This search looked for a substitution energy of 0.4 eV, within 0.1 eV, among 11 antimony-doped crystals. The substitution energy was computed candidate by candidate with PBEsol in Quantum ESPRESSO 7.5.

The distance to the site's neighbours of each candidate was known from earlier calculations and is listed below.

| candidate | crystal structure | defect | mean distance to neighbours (Å) |
|---|---|---|---|
| SiGe5N8 | Pm | Sb-doped, cell of 28 atoms | 2.0510 |
| CdHgSeS | P3m1 | Sb-doped, cell of 36 atoms | 2.7290 |
| Hg2TeS | R3m | Sb-doped, cell of 28 atoms | 2.7125 |
| FeCo2Si | Heusler | Sb-doped, cell of 32 atoms | 2.5161 |
| BaTiB2O6 | R-3 | Sb-doped, cell of 40 atoms | 2.1020 |
| SiGe4Sn3 | P-43m | Sb-doped, cell of 32 atoms | 2.7066 |
| Ga4AsP3 | P-43m | Sb-doped, cell of 32 atoms | 2.5562 |
| SiGeSn2O8 | Cmmm | Sb-doped, cell of 48 atoms | 2.0486 |
| Al4Ga2As5P | Cm | Sb-doped, cell of 36 atoms | 2.5875 |
| NaPN2 | I-42d | Sb-doped, cell of 32 atoms | 1.9566 |
| TiPdGe | P-62m | Sb-doped, cell of 27 atoms | 2.6770 |

The search drew on earlier results for antimony-doped crystals, in which a larger distance to the site's neighbours mostly coincided with a lower substitution energy. Candidate 1, Sb-doped Ga4AsP3, gave a substitution energy of 0.8 eV. Above target, so the search moved to a larger distance to the site's neighbours: Sb-doped Al4Ga2As5P (2.5875 Å) gave 0.8 eV. Too high. A larger distance to the site's neighbours was sought, and Sb-doped TiPdGe, at 2.6770 Å, gave 0.6 eV. Since the value exceeded the target, Sb-doped SiGe4Sn3 was chosen for its larger distance to the site's neighbours of 2.7066 Å. Its result was 0.4 eV. It matched 0.4 eV within the tolerance, which identified it as the crystal looked for. The search took four runs.